The task is to find the biaxial strain in its plane for which the band gap of HfSn3Se6S2 (single layer) equals 0.62 eV, allowing 0.01 eV. Runs are done with r2SCAN in VASP. Only -1.5, -0.75, 0, +0.75 and +1.5 % can be run, and nothing else is available.

Began at 0 % and got 0.65 eV. Since the value is too high and one run cannot show the trend, a run at +0.75 % follows. It gives 0.67 eV. The value moved the wrong way. Switched to the opposite side, -0.75 %, which gives 0.62 eV. Inside the tolerance, so search finished. Total: three runs.